This section describes a search for the share of In replaced by Al at which the calculated volume per atom of In (I4/mmm) equals 15.707 Å³ within 0.400 Å³. All runs used LDA as implemented in Quantum ESPRESSO. Runs are available at 0, 25, 50, 75 and 100 % and at no other settings.

The initial setting of 0 % results in 24.145 Å³.

Since the first run was made at an extreme setting and the value obtained was too high, the remaining settings all lie on one side. Of these, 50 % is the next, and it gives 20.458 Å³.

This moves towards the target but does not reach it. Continuing in the same direction to 75 % yields 18.171 Å³.

The last step went in the right direction but not far enough, so the next run was made further on, at 100 %. It gives 15.828 Å³.

This lies within the tolerance, and the search ends here.